### Which thickness of a film with (11-20) faces gives FeCo (WC type) the wanted density of states near the Fermi level

At which thickness of a film with (11-20) faces does the density of states near the Fermi level of FeCo (WC type) reach 0.68 states/eV per atom, within 0.01 states/eV per atom? We answer this with r2SCAN calculations in VASP 6.6.1. Before these calculations, all structures were relaxed with a different method, PBE. We can run the calculation at 5, 6.2, 7.5 and 8.7 Å, but not at any other setting.

Starting from 7.5 Å, the calculation returns 0.59 states/eV per atom.

This is too low, and one run does not show which way to go. A second run at 6.2 Å gives 0.68 states/eV per atom. This is within the tolerance, so the search stops here.